Locating a wanted Fermi velocity among crystals that contain zinc

Which of the 11 crystals that contain zinc reaches a Fermi velocity of 10.6 ×10⁵ m/s, within 0.4 ×10⁵ m/s, follows from calculations with PBE+D3(BJ) in CP2K 2026.2, run for one candidate at a time. For each candidate, the mean nearest-neighbour distance is already known from earlier calculations:

| candidate | structure | mean nearest-neighbour distance (Å) |
|---|---|---|
| ZnAg | CsCl type | 2.71 |
| LiZn | Fd-3m | 2.60 |
| ZnAu | CsCl type | 2.72 |
| ZnGeN2 | P-6m2 | 1.89 |
| MgZn2Ag | Heusler | 2.76 |
| LiZn2 | P6/mmm | 2.54 |
| ZnGeAs2 | R3m | 2.43 |
| Zn2BiBr | R3m | 2.69 |
| ZnSnN2 | P-6m2 | 2.01 |
| ZnInAs | half-Heusler | 2.84 |
| ZnPbAsI | Pmm2 | 2.60 |

Earlier results for crystals that contain zinc show that those with a larger mean nearest-neighbour distance mostly have a higher Fermi velocity. This guides the choice of candidates. The search starts with MgZn2Ag, whose Fermi velocity comes out at 13.1 ×10⁵ m/s. Too high. A candidate with a smaller mean nearest-neighbour distance follows, namely LiZn at 2.60 Å, and yields 10.4 ×10⁵ m/s. The search ends here, after two runs, with this crystal as the answer.